Finding the right electron affinity among films that contain aluminium

Among 14 films that contain aluminium, one was sought with an electron affinity of 4.02 eV, within 0.04 eV. The LDA calculations, run in SIESTA 5.4.2, took one candidate at a time. The structures used here had first been relaxed with r2SCAN.

Below are the candidates together with their band gap, as found in earlier calculations.

| candidate | crystal structure | film | band gap (eV) |
|---|---|---|---|
| Al2GaInN4(100) | I-4 | 11.3 Å | 0.48 |
| Li3AlGa2Se3S3(010) | Cm | 5.5 Å | 1.46 |
| Al2O3(11-20) | R3m | 7.5 Å | 3.23 |
| GaAlAs2(11-20) | R3m | 6.0 Å | 0.34 |
| Al2PN(11-20) | P3m1 | 6.9 Å | 1.49 |
| AlGa2SbAs2(11-20) | P3m1 | 8.2 Å | 0.92 |
| Al2Ga3Sb4As(100) | Imm2 | 8.6 Å | 0.54 |
| ScAlN2(010) | Pna2_1 | 13.7 Å | 2.71 |
| TaAlO4(100) | C2/m | 11.6 Å | 3.79 |
| Al3Ga2As5(11-20) | R3m | 4.0 Å | 1.85 |
| AlGa4InN6(010) | Cm | 9.8 Å | 1.82 |
| AlN(110) | rock salt | 21.5 Å | 1.26 |
| AlGaSbAs(11-20) | P3m1 | 8.4 Å | 1.10 |
| AlGaPN(11-20) | P3m1 | 8.7 Å | 0.67 |

This rule held for films that contain aluminium in earlier results: those with a larger band gap mostly had a smaller electron affinity. It shaped the order of the search.

The first candidate was AlN(110), with an electron affinity of 3.52 eV.

Too low, and the search moved to a smaller band gap, choosing Al2GaInN4(100) (0.48 eV), which gave 4.58 eV.

The last two points, on a straight line, placed the target at a band gap of about 0.89 eV. Among those left, AlGa2SbAs2(11-20) with 0.92 eV came closest. Its result was 4.09 eV.

According to a linear estimate, the target corresponded to a band gap of about 0.98 eV. The best match left was AlGaSbAs(11-20), at 1.10 eV, giving 4.03 eV.

That was close enough to 4.02 eV, so this crystal was the one the search had been looking for. It took four runs.